Which of 15 crystals of space group Cm has a minimum optical phonon frequency of 190.9 cm⁻¹, within 2.0 cm⁻¹? The minimum optical phonon frequency is calculated for one candidate at a time, with SevenNet-0+D3(BJ) in SevenNet.

The table below gives the mean atomic mass of each candidate, which is already known.

```
candidate     mean atomic mass (u)
Cs2Cu2Br3Cl3                 73.90
W4Te3Se5                    126.08
PtSn2SeS5                    74.64
GaIn3Se4                     91.26
W2MoSe3S3                    88.52
In2Sb2Te3Se3                109.29
ZnSnO2                       54.02
Ga4SeS3                      56.76
AlGaSe3                      66.72
Hf4SN4O                      81.80
Bi3SbTe4S2                  132.32
Sb4Te5Se                    120.40
Al2InAs2P                    58.27
Sc2GaInO6                    37.04
B2PN                         16.65
```

Among crystals of space group Cm, a higher mean atomic mass mostly goes with a lower minimum optical phonon frequency. This follows from earlier results and guides the search.

First, ZnSnO2 is calculated. The result is 55.5 cm⁻¹. This is under the target. Next is B2PN, with a lower mean atomic mass of 16.65 u. The result is 191.3 cm⁻¹. This matches the target of 190.9 cm⁻¹. The search stops with this crystal.